### On the thickness of a film with (001) faces required for a chosen mean nearest-neighbour distance in ScN (rock salt)

At which thickness of a film with (001) faces does the mean nearest-neighbour distance of ScN (rock salt) reach 2.2000 Å, within 0.0040 Å? Calculations with PET-OMAD-S in UPET are used to find out. Results can be obtained at 4.5, 8.9, 13.4 and 17.9 Å, but not at intermediate settings.

At 13.4 Å, the starting point, the result is 2.1922 Å. This is too low, and one run does not show which direction to take. A second run at 8.9 Å gives 2.1724 Å. The change was in the wrong direction. A run at 17.9 Å, on the other side, gives 2.2024 Å. This is within the tolerance, and the search ends.

For reference, the runs are tabulated below in the sequence in which they were carried out.

| thickness (Å) | mean nearest-neighbour distance (Å) |
|---|---|
| 13.4 | 2.1922 |
| 8.9 | 2.1724 |
| 17.9 | 2.2024 |